To find which of 16 crystals of space group Imm2 has a minimum direct gap of 1.56 eV within 0.05 eV, calculations with AM05 in SIESTA 5.4.2 were carried out candidate by candidate. For each candidate, the mean nearest-neighbour distance is known from previous calculations and is shown in the table below.

| candidate | mean nearest-neighbour distance (Å) |
|---|---|
| Ga2InP3 | 2.40 |
| AlIn2As3 | 2.53 |
| Mg2Zn3O5 | 1.98 |
| SiGe | 2.41 |
| Cd3SeS2 | 2.54 |
| Zn3Sn2O5 | 2.00 |
| Ga2Se3 | 2.41 |
| Li2GeSe3 | 2.42 |
| Zn3Cd2O5 | 2.02 |
| AlIn2Sb3 | 2.73 |
| Ga2InN3 | 1.99 |
| AlIn2SbP2 | 2.54 |
| ZnCd4Se3S2 | 2.50 |
| Sc2GeTe3Se | 2.77 |
| AlIn2P3 | 2.44 |
| Ga2S3 | 2.27 |

The selection was guided by earlier results for crystals of space group Imm2, in which a larger mean nearest-neighbour distance is mostly accompanied by a smaller minimum direct gap. The first candidate is ZnCd4Se3S2, whose minimum direct gap was calculated as 0.90 eV. Too low a result led to the choice of a crystal with a smaller mean nearest-neighbour distance, namely Ga2S3 (2.27 Å), which yielded 1.55 eV. The search was accordingly concluded, this crystal being the one that was looked for.